# Selecting from crystals of space group F222 by target density

The aim is to find, among 15 crystals of space group F222, one with a density of 7.20 g/cm³, to within 0.20 g/cm³. The density is calculated with r2SCAN in the unnamed code, one candidate at a time. Each candidate's mean atomic mass is known in advance:

```
candidate   mean atomic mass (u)
TiNbSi4                    42.19
TiVGe4                     64.89
Si3GePb2                   95.21
TaNbGe4                    94.06
HfSiGe                     93.07
VSiGe                      50.55
TiTaSi4                    56.86
TiTaSi2Ge2                 71.71
ZrTiSi2Ge2                 56.75
HfTiSi2Ge2                 71.30
ZrNbGe4                    79.11
TiWSi4                     57.34
TiWSi2Ge2                  72.19
TiMoSi4                    42.69
TiVSi4                     35.19
```

Earlier results for crystals of space group F222 show that those with a higher mean atomic mass mostly have a higher density, which guides the choice.

The search starts with HfSiGe, which gives 9.21 g/cm³.

Above target. Next is TiVGe4, whose mean atomic mass is lower, at 64.89 u. It returns 7.13 g/cm³.

This crystal is the one sought, and the search ends.